### Which value of the pressure gives CaMn2AsP (P3m1) the required volume per atom

In this exercise we ask at which pressure the volume per atom of CaMn2AsP (P3m1) reaches 18.476 Å³, within 0.100 Å³. We answer it with PBE calculations in SIESTA 5.4.2. For this exercise, a calculation can be done at 0, 2, 4 and 8 GPa, but not in between or beyond these values.

Our first try is at 0 GPa, and it comes out at 19.699 Å³. So far the result is too high. Here it helps that pressure lowers the volume per atom. Following that, we move to 2 GPa, which gives 19.084 Å³.

Drawing a straight line through the last two points, we expect the target near 4.0 GPa. We run the closest setting, 4 GPa, and get 18.537 Å³. This is within the tolerance, so the search ends here.